**Setting the density of MnFe2CoNi8 (P4/mmm) through the choice of strain along [001] under uniaxial stress**

Target: a density of 8.60 g/cm³ for MnFe2CoNi8 (P4/mmm), give or take 0.01 g/cm³. The setting to find is the strain along [001] under uniaxial stress. Calculations are done with MEAM in LAMMPS. The available settings are -4.5, -3, -1.5 and 0 %. There are no runs at any other setting.

First run, at 0 %: 8.56 g/cm³. The value so far is too low. Since stretching a crystal usually lowers its density, the next setting to try is -1.5 %, on the side that this points to. It gives 8.60 g/cm³. That is close enough to 8.60 g/cm³, within the tolerance, so the search ends after two runs.